This experiment determines, with r2SCAN in VASP, the share of Se replaced by Te at which Pt2SnSe4S2 (single layer) has a band gap within 0.03 eV of 1.93 eV. The protocol allows calculations at 0, 25, 50, 75 and 100 % and at no intermediate or further settings.

At 75 % the first result is 1.37 eV.

The value falls short of the target, and one run does not show which way to go, so 100 % is tried next. It gives 1.29 eV.

Since the last step increased the distance to the target, the search turns to the other side, at 50 %, where the result is 1.50 eV.

Right direction, insufficient step. Next run at 0 %: 1.93 eV.

That lies within the tolerance, and no further runs are needed.